**Setting the strain along [0001] under uniaxial stress to hit a target volume per atom for Cd6HgTe7 (R3m)**

To find the strain along [0001] under uniaxial stress that gives Cd6HgTe7 (R3m) a volume per atom of 36.7 Å³ (within 0.1 Å³), I ran UPET 0.3.1 with PET-OMat-S at several settings. We can only run it at -3, -1.5, 0, +1.5 and +3 %.

I started at 0 %. That gave 36.5 Å³.

We are too low at this point. It is known that stretching a crystal usually gives it more volume. That points to +1.5 %, which gives 36.7 Å³. This lies within the tolerance of the target. The search took two runs.